### Search among crystals of space group I-4m2 for a target minimum direct gap

Question: which of 8 crystals of space group I-4m2 has a minimum direct gap of 0.879 eV, within 0.100 eV? The minimum direct gap is calculated with optB88-vdW in CP2K, one candidate at a time.

The mean atomic mass is known for all candidates and is given here.

| candidate | mean atomic mass (u) |
|---|---|
| Sc2GeTe4 | 96 |
| Hf2TiSiO8 | 47 |
| Al2GaN3 | 28 |
| AlGa2As2P | 58 |
| Al2GaP3 | 36 |
| Al2GaAs3 | 58 |
| AlGa4P5 | 46 |
| ZrHfSi2O8 | 38 |

For crystals of space group I-4m2, earlier results indicate that the minimum direct gap is mostly smaller where the mean atomic mass is higher. The search uses this to decide which candidate to try.

The first candidate is Al2GaN3. Its minimum direct gap is 3.138 eV. This is too high. The next candidate is AlGa2As2P, whose mean atomic mass is higher, at 58 u. It gives 0.932 eV. This crystal meets the target. Done.